For Cs2SiF6 (Fm-3m), we look for the pressure that gives a mean nearest-neighbour distance of 2.0413 Å within 0.0030 Å, using PBEsol calculations in GPAW 26.7.0. Runs are possible only at 0, 2.5, 5 and 10 GPa, and the search therefore stays within this set.

At 2.5 GPa, the first calculation yields 2.0130 Å. So far the value is too low. We know that pressure usually brings the atoms closer together. The next run therefore uses 0 GPa and returns 2.0401 Å. With this result inside the tolerance around the target of 2.0413 Å, the search concludes after two runs.